### Picking a crystal by its effective hole mass from crystals of four elements

Which of these 13 crystals of four elements has an effective hole mass of 2.3 mₑ, within 0.1 mₑ? We calculate the effective hole mass for one candidate at a time, using optB88-vdW in VASP 6.6.1. The crystal structures themselves come from an earlier relaxation with PBE, a separate method. From earlier calculations we already know the minimum direct gap of each candidate. Here they are:

```
candidate           minimum direct gap (eV)
SrMg2CdH8 (P-3m1)                       2.5
Sr2HfSnO6 (Fm-3m)                       3.8
Ti2Pt2SiGe (R3m)                        1.2
MgZn2Cd2S5 (R3m)                        1.3
Li2WSnO6 (R3)                           2.8
Ca2TiSnO6 (P4/mmm)                      2.4
Li2ZrWO6 (R3)                           3.2
Li2HfWO6 (R3)                           3.1
Al3Ga2BN6 (P3m1)                        2.9
SiGePbO6 (P2)                           1.5
Be2CdHgSe4 (P3m1)                       0.5
Zn5CdSe3S3 (P3m1)                       1.0
Li2TiWO6 (R3)                           3.0
```

For crystals of four elements, a larger minimum direct gap mostly goes with a larger effective hole mass, as earlier results show. That helps us decide which candidate to try. The first candidate is Zn5CdSe3S3, which gives 0.3 mₑ. The value is below the target. We move to a larger minimum direct gap and pick Li2HfWO6, with 3.1 eV, which gives 2.2 mₑ. This is the one we were after, with the target of 2.3 mₑ met, and the search ends after two runs.